For GaCo (CsCl type), the biaxial strain in the (111) plane was varied to bring the volume per atom to 11.29 Å³, within 0.02 Å³. Each run was an r2SCAN+rVV10 calculation in the unnamed plane-wave code. We were able to run the calculations at -1.5, -0.75, 0, +0.75 and +1.5 % and at no other settings.

The first run, at 0 %, gave 11.40 Å³. At this point the value was too high. From physics, stretching a crystal usually gives it more volume. Following this, -1.5 % was run next and gave 11.18 Å³. A straight line through the last two runs reached the target at about -0.75 %. The nearest available setting was -0.75 %, which gave 11.28 Å³. As this was close enough to 11.29 Å³, the search was finished.